We ask which of 16 films that contain ruthenium has a surface energy of 1.7 J/m², within 0.1 J/m², and calculate the surface energy one candidate at a time with PBEsol in GPAW 26.7.0. Previous calculations supply the mean nearest-neighbour distance for each candidate, listed here.

```
candidate,crystal structure,film,mean nearest-neighbour distance (Å)
Zr3Ru2WSi3(010),Amm2,11.8 Å,2.554
Al2Ru(001),Fddd,8.8 Å,2.559
Al4RuOs(110),C2/m,5.9 Å,2.514
Ru2SiGe(110),P4/mmm,8.3 Å,2.501
RuMo(11-20),WC type,6.9 Å,2.582
TiRuO4(110),I4_1md,9.3 Å,1.858
TaRu3(111),Cu3Au type,6.7 Å,2.652
Zr3Ru2MoSi3(010),Amm2,11.8 Å,2.549
PtRu2(001),Immm,16.3 Å,2.627
NiRuSiGe(001),P2_1,13.9 Å,2.363
TiNbRu2(110),P4/mmm,8.6 Å,2.604
RhRu(11-20),WC type,6.7 Å,2.569
IrRu(110),P4/mmm,5.7 Å,2.620
AuRuGe2(100),Pmn2_1,7.3 Å,2.424
AlRu(110),CsCl type,6.3 Å,2.561
Al6CuRu2(100),C2/m,16.7 Å,2.572
```

The search draws on earlier results for films that contain ruthenium, in which the surface energy is mostly higher where the mean nearest-neighbour distance is larger.

The search starts with AuRuGe2(100) and yields 1.4 J/m². The value falls short, so we move to Ru2SiGe(110), with a larger mean nearest-neighbour distance of 2.501 Å. It returns 1.7 J/m². It is the crystal the search is after, so no further candidate is checked.